Calculations with PET-OMat-S+D3(BJ) in UPET are used to find the share of Se replaced by Te that gives InCuSeS (P1) a Debye temperature of 221.2 K, with a tolerance of 0.8 K. Runs are available at 25, 50, 75 and 100 % and at no intermediate or further settings.

A first run at 50 % results in 224.8 K.

The first value exceeds the target. To find which way to go, 100 % is tried next, which gives 215.1 K.

Drawing a straight line through the last two points puts the target near 69 %. The run at 75 %, the nearest available setting, gives 221.4 K.

Since this is close enough to 221.2 K, the search is complete.